Using PBE in VASP 6.6.1, we vary the strain along [111] under uniaxial stress for Cs2SnI6 (Fm-3m) until its volume per atom comes to 48.092 Å³, within 0.050 Å³. The set of possible settings is limited to -2, -1, 0, +1 and +2 %.

Our first run is at +1 %. It yields 48.838 Å³. Our value is too high. It is known that stretching a crystal usually gives it more volume. Following that, we try 0 % and obtain 48.567 Å³. A straight line through the two latest results hits the target at about -1.8 %. The closest setting is -2 %, with a result of 48.097 Å³. This meets the target of 48.092 Å³ within the tolerance, so no further runs are needed. In total the search took three runs.

The runs described above are listed here in the sequence in which they were done.

```
strain (%),volume per atom (Å³)
1,48.838
0,48.567
-2,48.097
```